The target is an effective electron mass of 5.312 mₑ (within 0.006 mₑ) for Ge3Sb2O9 (single layer). Calculations with r2SCAN in VASP 6.6.1 locate the required strain along the line at right angles to a shortest lattice vector under uniaxial stress. Runs are available at 0, +0.5, +1 and +1.5 % and at no intermediate values.

Starting from 0 %, the result is 5.351 mₑ.

Here the first setting, taken from one end of the range, gave too high a result. Consequently, the search moves to +0.5 %, which gives 5.311 mₑ. Since this matches the target of 5.312 mₑ within the tolerance, no further runs are needed.